## Screening crystals that contain selenium for a target formation energy

Which of 14 crystals that contain selenium has a formation energy of -2.649 eV/atom, within 0.040 eV/atom? The formation energy is calculated with PBE+D3(BJ) in CP2K for one candidate at a time.

Candidates, with mean atomic mass as already known:

| candidate | structure | mean atomic mass (u) |
|---|---|---|
| Hg3Te2Se | P3m1 | 156 |
| Cd6TeSe2S3 | Cm | 88 |
| AgAuSe | Fddd | 128 |
| CdHgTeSe | R3m | 130 |
| CdCu2SiSe4 | I-4 | 73 |
| SnPbSeO2 | I4mm | 87 |
| Bi5SbSe6 | P3m1 | 137 |
| CdSe | wurtzite | 96 |
| Bi2Sb2Te5Se | Pm | 138 |
| GaTlSeS | P3m1 | 96 |
| GaInSe2 | P6_3mc | 86 |
| Na2Bi2SeO3 | Imm2 | 74 |
| GeSnSe4 | P2/m | 85 |
| Ca6SeSO4 | P-3m1 | 35 |

Earlier results for crystals that contain selenium show that those with a higher mean atomic mass mostly have a higher formation energy. This guides the choice of candidates.

1. Starting with Na2Bi2SeO3, the calculation gives -1.021 eV/atom.
2. Above target. Ca6SeSO4, whose mean atomic mass is lower at 35 u, gives -2.642 eV/atom.

With a target of -2.649 eV/atom, this crystal meets the criterion, and no further crystals are needed.